The question is which of 9 crystals of space group Cm has a longitudinal speed of sound of 4.21 km/s, within 0.10 km/s. The longitudinal speed of sound was calculated for one candidate at a time, with MACE-MPA-0 in MACE 0.3.16.

The volume per atom of each candidate is known from earlier calculations and is listed below.

\begin{tabular}{lr}
\hline
candidate & volume per atom (Å³) \\
\hline
ScInO3 & 13.006 \\
TaNbAl2O8 & 12.366 \\
MgCdSn2O6 & 13.513 \\
Y2SiGeO7 & 13.976 \\
Li3Al2GaO6 & 10.708 \\
AlGaIn6Te7S & 32.974 \\
Zn2CdHgS4 & 23.265 \\
Zr2HfMoN4 & 11.874 \\
Na2Mg2SbP & 29.233 \\
\hline
\end{tabular}

Among crystals of space group Cm, a larger volume per atom has generally gone together with a lower longitudinal speed of sound in earlier results. The selection here is guided accordingly.

Starting with Li3Al2GaO6, the result is 6.80 km/s. The value is too high. Moving to a larger volume per atom, the next candidate was Zn2CdHgS4, with 23.265 Å³, and it gave 4.09 km/s. That is too low, so the next candidate should have a smaller volume per atom: MgCdSn2O6, at 13.513 Å³. It gave 4.21 km/s. This crystal is accordingly the one that was being looked for, and no further candidates need to be examined.